The task is to find out at which biaxial strain in the (001) plane the mean nearest-neighbour distance of LaPd2P2 (I4/mmm) equals 2.5540 Å, within 0.0003 Å, using calculations with r2SCAN in VASP 6.6.1. Only the settings 0, +1.2, +2.4 and +3.6 % can be used for the runs, so we have to pick from this list.

The calculation at +1.2 % comes first and gives 2.5470 Å. Our result is too low, so we need to move the setting. We know that stretching a crystal usually moves its atoms apart. That points us to +2.4 %, which gives 2.5533 Å. The value moved towards the target but did not reach it, so we continue to +3.6 % and get 2.5541 Å. This falls within the tolerance, so the search is finished. Between the runs, the value should pass 2.5540 Å at about +3.45 %, if we interpolate.